**Finding the share of In replaced by Al that gives InSb (zinc blende) its wanted lattice parameter a**

This search asks at which share of In replaced by Al InSb (zinc blende) reaches a lattice parameter a of 6.350 Å, within 0.020 Å. VASP 6.6.1 with MS2 supplies the values. Only the settings 0, 25, 50, 75 and 100 % are available for a run, and the search stays within them.

We start at 0 % and obtain 6.517 Å.

The search starts at the end of the available range, but the value there is too high. As a result, every remaining candidate lies on one side, and 25 % comes next. It yields 6.426 Å.

A linear estimate gives about 46 %. Since 50 % is the nearest available setting, we run it and get 6.339 Å.

The run at 50 % gives 6.339 Å, which meets the target of 6.350 Å. The search takes three runs.